Which of 10 films that contain sulfur comes to an ionisation energy of 6.88 eV, give or take 0.08 eV? To find out, HSE06 calculations in VASP are run for one candidate at a time. Structural relaxation was done separately, with PBEsol, prior to the calculations reported here. The following table gives, for each candidate, the band gap obtained in earlier calculations.

```
candidate	crystal structure	film	band gap (eV)
Cu2GeS3(010)	Cc	16.7 Å	1.41
ZrHfS4(010)	P2_1/m	3.8 Å	2.74
Zn3Hg3Se4S2(100)	–	11 Å, S at the surface	1.86
NaS(11-20)	P6_3/mmc	8.9 Å	2.57
ZnCd2SeS2(100)	Imm2	4.1 Å	3.21
GeSnTeS(11-20)	R3m	8.2 Å	1.10
CdPb3S4(11-20)	R-3m	10.2 Å	1.15
MgZnCd2S4(11-20)	P3m1	10.0 Å	3.20
ZnBeS2(11-20)	R3m	9.0 Å	3.70
Mg4TeSeS2(11-20)	P3m1	8.4 Å	3.36
```

The choice is guided by earlier results for films that contain sulfur, in which the band gap and the ionisation energy mostly rise together.

1. The calculation for ZnCd2SeS2(100), the first candidate, yields an ionisation energy of 6.49 eV.
2. The value is too low, which points to a larger band gap. The next choice, ZnBeS2(11-20) at 3.70 eV, yields 6.87 eV.

With this the result falls inside the tolerance, which identifies the crystal that was looked for.